The strain along [1-100] under uniaxial stress at which SiTe2 (CdI2 type) reaches a target Fermi velocity

Using r2SCAN+D3(BJ) in the unnamed plane-wave code, we determine the strain along [1-100] under uniaxial stress at which SiTe2 (CdI2 type) attains a Fermi velocity of 5.39 ×10⁵ m/s, to within 0.02 ×10⁵ m/s. We compute this quantity only at -2.4, -1.2, 0, +1.2 and +2.4 %.

We start at 0 % and obtain 5.15 ×10⁵ m/s. A second run at -2.4 % gives 5.38 ×10⁵ m/s. It is needed because the first value is too low and one run does not show which way to move. This result lies within the tolerance, and the search ends.